At which biaxial strain in the (0001) plane does the mean nearest-neighbour distance of Si2GeSn (P3m1) reach 2.4613 Å, within 0.0010 Å? Calculations with SevenNet-0 in SevenNet answer this. For this question the available settings are -2, -1, 0, +1 and +2 %, and the answer must be drawn from among them.

Starting at +2 %, we find 2.4832 Å. The value so far is too high. Since stretching a crystal usually moves its atoms apart, the next setting lies on the side that corrects this, and it is 0 %. It gives 2.4678 Å. A straight line through the last two points meets the target at about -0.8 %. The nearest available setting, -1 %, yields 2.4609 Å. The target of 2.4613 Å is thus met within the tolerance, and the search ends.

The following table summarizes the runs just described, listed in the order in which they were made.

```
strain (%)  mean nearest-neighbour distance (Å)
2                                        2.4832
0                                        2.4678
-1                                       2.4609
```